The task here is to find, among 11 crystals that contain silver, a crystal whose shear modulus is 53.7 GPa within 1.0 GPa. Each candidate is calculated in turn with PET-OMat-S in UPET 0.3.1. Earlier calculations provide the formation energy of every candidate. These values are collected in the following table.

\begin{tabular}{lrr}
\hline
candidate & structure & formation energy (eV/atom) \\
\hline
NaAg3I4 & P-43m & -0.6130 \\
Gd2AgGe2 & P4/mbm & -0.7051 \\
CuAgPd2 & C2/m & -0.0651 \\
Li2Ag2Sn2SbAs3 & Fmm2 & -0.1913 \\
ZrAg3B2 & P6/mmm & 0.5598 \\
MgAgSn & half-Heusler & -0.1703 \\
La3ScAg4 & Im-3m & -0.2240 \\
Fe4Co2AgAu & Pmmm & 0.1530 \\
Li2ZnAg4Pb & R-3m & -0.1679 \\
Cu2AgSn & Pmm2 & 0.0513 \\
Li5AlAgSn & R3m & -0.2647 \\
\hline
\end{tabular}

We know from earlier results that, within crystals that contain silver, a higher formation energy usually comes with a higher shear modulus, and we let this guide the choice.

We begin with NaAg3I4, whose shear modulus comes out at 4.2 GPa. This is too low, so the next candidate should have a higher formation energy. We take ZrAg3B2, with a formation energy of 0.5598 eV/atom, and obtain 53.6 GPa. This value lies within the tolerance of the target, so this crystal is the one we were looking for.